We look for a crystal among 11 crystals of space group Pmc2_1 that contain nitrogen whose lattice parameter c is 5.41 Å, within 0.04 Å. The lattice parameter c is calculated with PET-OMAD-S, using UPET, for one candidate after the other. The table below lists the mean atomic mass of each candidate, which is already known.

| candidate | mean atomic mass (u) |
|---|---|
| Zn3MoN4 | 43.51 |
| AlTlPN | 69.09 |
| ScInN2 | 46.95 |
| GaInN2 | 53.14 |
| Ga3AlN4 | 36.52 |
| TaNbN2 | 75.47 |
| GaAlN2 | 31.18 |
| GaInSbN | 80.08 |
| AlGaPN | 35.42 |
| AlBN2 | 16.45 |
| SiGeSn2N4 | 49.27 |

The choice of candidate is guided by earlier results for crystals of space group Pmc2_1 that contain nitrogen, in which a higher mean atomic mass mostly came with a larger lattice parameter c. We begin with GaInSbN. Its lattice parameter c comes out as 6.18 Å. Since the result is above the target, we look for a lower mean atomic mass. SiGeSn2N4, at 49.27 u, gives 5.00 Å. The linear estimate from the last two results is a mean atomic mass of about 59.98 u. The closest remaining candidate is GaInN2, with 53.14 u, and it yields 5.46 Å. After three runs, the search ends without a match. From the results so far and the rule that guided the search, the crystal we are looking for should have a mean atomic mass between 49.27 u and 53.14 u. However, none of the untried candidates falls in that range. The closest result was that of GaInN2, at 5.46 Å.